BiSbSe3 (single layer): the biaxial strain in its plane required for a specified minimum direct gap

We searched for the biaxial strain in its plane that brought the minimum direct gap of BiSbSe3 (single layer) to 0.997 eV, within 0.007 eV, using PBE calculations performed with VASP. The grid of settings comprised -2, -1, 0, +1 and +2 % only.

The first run, at 0 %, gave 1.073 eV. A second run was needed to determine the direction, because the value was too high. At -2 % it gave 1.144 eV.

According to a linear estimate based on the last two runs, the target lay at about +2.1 %. The next run was therefore made at +2 %, giving 0.995 eV. The result met the target of 0.997 eV within the tolerance, so no further runs were made.